This search covers 11 films with (11-20) faces, and the aim is a surface energy of 1.2 J/m² within 0.1 J/m². Candidates are calculated one by one with r2SCAN+rVV10 in the unnamed plane-wave code.

From earlier calculations, the mean nearest-neighbour distances of the candidates are as follows.

| candidate | crystal structure | film | mean nearest-neighbour distance (Å) |
|---|---|---|---|
| MgCdS2(11-20) | P3m1 | 12.2 Å | 2.43 |
| InCu2Sb(11-20) | P-6m2 | 8.4 Å | 2.56 |
| InCuO2(11-20) | P6_3/mmc | 5.0 Å | 1.88 |
| ZnMoN2(11-20) | P6_3/mmc | 7.2 Å | 1.93 |
| NbN(11-20) | WC type | 14.6 Å | 2.18 |
| BaMg2As2(11-20) | P-3m1 | 6.7 Å | 2.76 |
| SnPb2Se3(11-20) | P-3m1 | 6.4 Å | 2.89 |
| NaCoO2(11-20) | R-3m | 8.7 Å | 1.97 |
| WSiC2(11-20) | P3m1 | 7.7 Å | 1.88 |
| CdS(11-20) | wurtzite | 10.3 Å | 2.49 |
| WMoN2(11-20) | P3m1 | 7.3 Å | 1.98 |

For films with (11-20) faces, earlier results point to a link: a larger mean nearest-neighbour distance usually comes with a lower surface energy. The search uses this as a guide.

The first candidate is BaMg2As2(11-20), with a surface energy of 0.9 J/m². With the result too low, InCu2Sb(11-20) is chosen for its smaller mean nearest-neighbour distance of 2.56 Å. It yields 1.1 J/m². This crystal is the one the search was looking for, found after two runs.